Screening crystals that contain tin for a target maximum zone-centre phonon frequency without LO shift

The target is a maximum zone-centre phonon frequency without LO shift of 528.6 cm⁻¹, within 20.0 cm⁻¹. There are 11 crystals that contain tin to choose from. Each is calculated in turn with MACE-MPA-0+D3(BJ) in MACE. Earlier calculations report the volume per atom for all candidates. The values are collected in the following table.

| candidate | structure | volume per atom (Å³) |
|---|---|---|
| SrSn2PbO6 | Pmm2 | 13.80 |
| Sr2ZrSnO6 | P4/m | 13.82 |
| SnSiO4 | I4_1md | 10.13 |
| Zn2CdSnO4 | Imm2 | 15.12 |
| Zr2HfSnO8 | C222 | 14.41 |
| BaCe2SnO6 | R3 | 17.11 |
| Ca2ZrSnO6 | R3m | 13.95 |
| CdSnO3 | R32 | 13.10 |
| Sc2CdSnO6 | P-3m1 | 13.21 |
| TiSn3Se3S5 | Pm | 22.18 |
| Sn4SeS7 | P3m1 | 22.59 |

We choose candidates using a trend in earlier results for crystals that contain tin. In these, the maximum zone-centre phonon frequency without LO shift is mostly lower when the volume per atom is larger. SrSn2PbO6 is the first candidate. It gives 724.9 cm⁻¹. This is too high, so the next candidate has a larger volume per atom: Zn2CdSnO4, with 15.12 Å³. It gives 525.6 cm⁻¹. The result is close enough to the target of 528.6 cm⁻¹. This crystal is the answer, found after two runs.